# Tuning the volume per atom of Mg3Zn2CdO6 (P3m1) by pressure

We want the pressure at which Mg3Zn2CdO6 (P3m1) has a volume per atom of 9.840 Å³, with a tolerance of 0.030 Å³. Each run is a PBEsol calculation in VASP. Runs can be done at 0, 2.5, 5 and 7.5 GPa, and at no other setting.

The first setting tried is 2.5 GPa, which gives 9.926 Å³.

The next run uses 5 GPa and gives 9.790 Å³. This choice follows from two facts: the value so far is too high, and pressure lowers the volume per atom.

The target of 9.840 Å³ lies between the results of 2.5 GPa and 5 GPa. These two settings are neighbours, so there is nothing left to try between them, and neither result is within the tolerance. The closer result belongs to 5 GPa, at 9.790 Å³. By linear interpolation, the target would be reached at about 4.1 GPa.